The task is to find the share of Ru replaced by Co that brings the density of HfRuB (P-62m) to 12.42 g/cm³, within 0.03 g/cm³. Each run is a calculation with PBEsol in VASP 6.6.1. The calculations are limited to the settings 0, 33.3, 66.7 and 100 %.

At 0 %, the calculation gives 12.67 g/cm³. The first setting lies at the end of the range. Its value is too high. So the search continues on the one side that is left, with 33.3 %. This gives 12.44 g/cm³. This is within the tolerance. The search ends here.